The aim is the strain along [100] under uniaxial stress at which NbW3SeS7 (Cm) has a density of 7.377 g/cm³ (tolerance 0.010 g/cm³). Runs were done with PBE+D3(BJ) in VASP. There are no runs outside -2, -1, 0, +1 and +2 %, so intermediate settings cannot be checked.

The initial calculation at 0 % gives 7.310 g/cm³.

Current result: too low. Stretching a crystal usually lowers its density, so the correction points one way, and -1 % is the next run. It gives 7.371 g/cm³.

That is within the tolerance of the target, so the search stops here after two runs.